The question was at which biaxial strain in the (0001) plane the density of Ti3NbC4 (R-3m) would be 5.82 g/cm³, with a tolerance of 0.02 g/cm³. It was answered by runs with LDA in VASP 6.6.1. Only the settings -2, -1, 0, +1 and +2 % were open to calculation.

At -1 %, the starting point, the result was 5.98 g/cm³. 0 % was tried next and gave 5.90 g/cm³. It had been chosen because the value was too high and because stretching a crystal usually lowers its density. A linear estimate from the last two runs gave about +1.0 %, and the calculation was therefore made at +1 %, the nearest setting, yielding 5.82 g/cm³. With this value inside the tolerance, the search was complete after three runs.

All runs were recorded in the table below, in the order in which they were carried out.

| strain (%) | density (g/cm³) |
|---|---|
| -1 | 5.98 |
| 0 | 5.90 |
| 1 | 5.82 |